Which of the crystals that contain tin has the wanted volume per atom

The search covers 10 crystals that contain tin. The goal is a volume per atom of 18.81 Å³, within 0.40 Å³. Each candidate is calculated in turn with PBE in VASP 6.6.1. Known beforehand is the mean atomic mass of every candidate:

| candidate | structure | mean atomic mass (u) |
|---|---|---|
| RuSn2 | rutile | 112.83 |
| DyCo4Sn2Pb4 | I-42m | 133.13 |
| CuSn2 | I4/mmm | 100.32 |
| NiCu5Sn6 | R-3 | 90.72 |
| Mg4NiPt4Sn6 | R3m | 109.90 |
| SiSnC2 | P-4m2 | 42.70 |
| Cd2SnO4 | Pbam | 58.22 |
| Al3Co2Sn | Fd-3m | 52.92 |
| V3Al9Sn | P6_3/mmc | 39.57 |
| Cu3Ag3Sn2 | Pm | 93.96 |

Earlier results for crystals that contain tin show that a higher mean atomic mass mostly goes with a larger volume per atom. This guides the choice among the candidates.

The first calculation, for RuSn2, gives 24.35 Å³. That is too high. The next candidate has a lower mean atomic mass. It is Cd2SnO4, at 58.22 u, and it gives 13.31 Å³. By a straight line through the last two results, the target lies near a mean atomic mass of 85.43 u. NiCu5Sn6 comes closest among the rest (90.72 u) and gives 19.00 Å³. This is the crystal sought. The search took three runs.